At which biaxial strain in the (0001) plane does the density of SiGe5Sn2 (R3m) come to 5.10 g/cm³, within 0.01 g/cm³? The question is addressed by calculations with GFN1-xTB, carried out in tblite 0.8.0. Calculations are available only at -3, -2, -1 and 0 %, so the question can be answered only for these settings.

A first calculation is made at 0 % and gives 5.03 g/cm³. As the result is too low and stretching a crystal usually lowers its density, the search moves to -1 %. That run gives 5.08 g/cm³.

Further along in the same direction, at -3 %, the calculation gives 5.18 g/cm³, as the previous step was too short. Since the results at -3 % and -1 % bracket the target, -2 %, which lies between them, is tried next and yields 5.13 g/cm³. The target 5.10 g/cm³ falls between the results for -2 % and -1 %, which are adjacent settings. Both miss the tolerance. Closest: -1 %, at 5.08 g/cm³. A straight line between the two results crosses the target near -1.4 %.